I look for the biaxial strain in the (100) plane at which the volume per atom of TaW (Cmme) comes to 16.812 Å³, within 0.020 Å³, using EAM in LAMMPS 22 Jul 2025. I can give results for -1, -0.5, 0, +0.5 and +1 % only, since these are the settings at which runs are possible.

The first run, at -1 %, gives 16.654 Å³. The last result was too low. Since stretching a crystal usually gives it more volume, the target lies toward -0.5 %, and that run gave 16.732 Å³. A linear estimate gives about +0.01 %. The nearest setting to that is 0 %, where the result is 16.812 Å³. This result is within the tolerance, which ends the search after three runs.